This section determines, by PBE calculations in VASP, the biaxial strain in the (0001) plane that brings the strain normal to the plane of Hf2V (P-3m1) to −1.57 % with a tolerance of 0.20 %. The set of permitted settings is limited to -2, -1, +1 and +2 %, and any run must use one of these.

Starting at −1 % yields 0.86 %. It is known that a crystal that is stretched in a plane usually gets thinner across it. With the present value too high, the search therefore moves to +1 %, which returns −0.86 %. Fitting a straight line to the last two results puts the target at roughly +1.8 %. The closest setting that can be used is +2 %, and it gives −1.70 %. With this the target of −1.57 % is met to within tolerance, and no further runs are needed.